Adjustment of the share of Mo replaced by W for a chosen band gap of MoS2 (R3m)

Calculations with VASP at the PBE+D3(BJ) level were used to find the share of Mo replaced by W for which the band gap of MoS2 (R3m) lies within 0.01 eV of 0.77 eV. I could run the calculations only at the following settings: 0, 33.3, 66.7 and 100 %.

I began at 33.3 %, which gave 0.85 eV. Too high a value and no indication of direction led to a second run, at 100 %, which yielded 0.91 eV. That step took the value away from the target. The next run was at 0 %, on the opposite side, and gave 0.77 eV. With this value inside the tolerance, I ended the search, having made three runs.